# Determination of the pressure at which Ti2O (CdI2 type) attains a specified c-axis Drude plasma energy

This entry documents a search for the pressure at which Ti2O (CdI2 type) attains a c-axis Drude plasma energy of 4.709 eV (tolerance 0.005 eV), using PBEsol in Quantum ESPRESSO. Results exist for the settings 0, 2, 4 and 6 GPa only. Intermediate settings were not computed.

Starting at 0 GPa, the value obtained is 4.675 eV. A value that is too low at the outermost setting leaves only one direction open. This was the outcome of the first run, and the search continued with 4 GPa, which gave 4.744 eV.

On a straight line through the last two results, the target lies at approximately 2.0 GPa. At 2 GPa, the closest available setting, the value is 4.710 eV. The search therefore ends, having required three runs in total.